## Finding the biaxial strain in the (001) plane that gives SnSiO4 (P2_1) a chosen volume per atom

At what biaxial strain in the (001) plane does the volume per atom of SnSiO4 (P2_1) reach 18.03 Å³, to within 0.03 Å³? We answer this with MACE-MPA-0+D3(BJ) calculations in MACE. Calculations are available only at 0, +1, +2 and +3 %, so the answer has to be one of these settings.

At 0 %, the starting point, the result is 17.81 Å³. At present the result is too low. We know that stretching a crystal usually gives it more volume, and this points towards +2 %. That setting gives 18.25 Å³. A straight line through the last two runs reaches the target at about +1.0 %. The nearest available setting is +1 %, which gives 18.03 Å³. With 18.03 Å³ at +1 %, the target of 18.03 Å³ is met, after three runs.